We want to find the biaxial strain in the (110) plane at which BaMnAsP (I4/mmm) has a strain normal to the plane of -1.0 %, to within 0.1 %. The calculations use PET-OMat-S in UPET. Only the settings -1.6, -0.8, +0.8 and +1.6 % can actually be computed here.

We start at +0.8 % and get -0.5 %. The current value is too high. From physics, a crystal that is stretched in a plane usually gets thinner across it, so the search moves on to +1.6 %. The result is -1.0 %. That is within the tolerance, so the search ends here after two runs.